Goal: the strain along [0001] under uniaxial stress at which Zr3Hf3Al6C10 (P-3m1) has a volume per atom of 11.740 Å³, within 0.010 Å³. Calculations with PET-OMAD-S in UPET 0.3.1. Only -3, -2, -1 and 0 % are available as settings.

Beginning at 0 %: 11.880 Å³. The value is too high. Since stretching a crystal usually gives it more volume, the next setting is -2 %, which gives 11.734 Å³. This lies within tolerance. No further runs are needed.